## Finding the biaxial strain in the (010) plane that gives ZrTiO4 (Cm) the wanted mean nearest-neighbour distance

The aim is to find the biaxial strain in the (010) plane at which ZrTiO4 (Cm) reaches a mean nearest-neighbour distance of 1.9347 Å, to within 0.0020 Å. We use rigid-ion Morse calculations, run in LAMMPS. The workflow supports runs at -2.4, -1.2, 0, +1.2 and +2.4 % and at no other settings.

At -2.4 %, the first run gives 1.9069 Å.

So far the result is too low. We know that stretching a crystal usually moves its atoms apart, and that points the search toward 0 %. The run with 0 % gave 1.9275 Å.

A linear estimate based on the last two runs gives about +0.8 %. The closest available choice is +1.2 %, which yields 1.9359 Å.

This meets the target of 1.9347 Å within the tolerance, so no further runs are needed.